**Biaxial strain in the (001) plane and the volume per atom of Sr2NbRuO6 (P4/mmm)**

This section determines the biaxial strain in the (001) plane at which the volume per atom of Sr2NbRuO6 (P4/mmm) reaches 13.58 Å³, within 0.03 Å³. The question is answered by calculations with PBE in VASP 6.6.1. The set of permitted settings comprises 0, +1, +2 and +3 % and nothing beyond these.

The search begins at +2 %, where the result is 13.38 Å³.
It is known that stretching a crystal usually gives it more volume. As the value at this stage is too low, the search proceeds to +3 %, which gives 13.59 Å³.
The value falls within the accepted tolerance, which brings the search to an end after two runs.